## Selecting from crystals that contain silver by band gap

One at a time, 11 crystals that contain silver are calculated with HSE03 in VASP until one has a band gap of 3.06 eV, within 0.10 eV. The crystal structures come from an earlier relaxation with r2SCAN. The mean atomic mass of each candidate is already known:

```json
[
  {"candidate": "In2CoAg3O6", "structure": "C2/m", "mean atomic mass (u)": 59.0},
  {"candidate": "Na3AgC2O6", "structure": "P-6m2", "mean atomic mass (u)": 24.7},
  {"candidate": "TaAg", "structure": "CsCl type", "mean atomic mass (u)": 144.4},
  {"candidate": "Na3Ag5Se4", "structure": "P-43m", "mean atomic mass (u)": 77.0},
  {"candidate": "NaAgCO3", "structure": "P6_3/mmc", "mean atomic mass (u)": 31.8},
  {"candidate": "Li2AgBi", "structure": "F-43m", "mean atomic mass (u)": 82.7},
  {"candidate": "GaAgTeS", "structure": "I2_12_12_1", "mean atomic mass (u)": 84.3},
  {"candidate": "Ag2CO3", "structure": "P6_3/mmc", "mean atomic mass (u)": 46.0},
  {"candidate": "TaAgO3", "structure": "R-3c", "mean atomic mass (u)": 67.4},
  {"candidate": "AgI", "structure": "zinc blende", "mean atomic mass (u)": 117.4},
  {"candidate": "AgBr", "structure": "rock salt", "mean atomic mass (u)": 93.9}
]
```

In earlier results for crystals that contain silver, mean atomic mass and band gap mostly move in opposite directions, a higher mean atomic mass coming with lower values of band gap. The next candidate is chosen accordingly.

1. For GaAgTeS, the first candidate, the band gap is 1.36 eV.
2. That is too low, so a crystal with a lower mean atomic mass comes next: Na3AgC2O6, with 24.7 u. It gives 3.13 eV.

The search therefore ends here with the crystal sought.